This section finds the pressure that gives ScBO3 (R-3c) a volume per atom of 10.00 Å³. The tolerance is 0.01 Å³. r2SCAN calculations in VASP 6.6.1 are used. The available settings are 0, 1.5, 3 and 4.5 GPa. No other settings can be run.

At 0 GPa, the first run gives 10.08 Å³. The value so far is too high. Since pressure lowers the volume per atom, the next setting is 1.5 GPa. It gives 9.99 Å³.

This value is within the tolerance of the target. The search took two runs in total. By interpolation, a value of exactly 10.00 Å³ corresponds to about 1.33 GPa.